Choosing the biaxial strain in the (100) plane to tune the mean nearest-neighbour distance of TiSi (Pnma)

Question: which biaxial strain in the (100) plane gives TiSi (Pnma) a mean nearest-neighbour distance of 2.485 Å, to within 0.002 Å? Runs with VASP 6.6.1 at the PBEsol level settle it. No setting other than 0, +1, +2 and +3 % can be run.

Starting at 0 %, we obtain 2.468 Å. With the value too low and given that stretching a crystal usually moves its atoms apart, the search continues at +1 %: 2.486 Å. This lies close enough to the target of 2.485 Å, and the search is complete after two runs.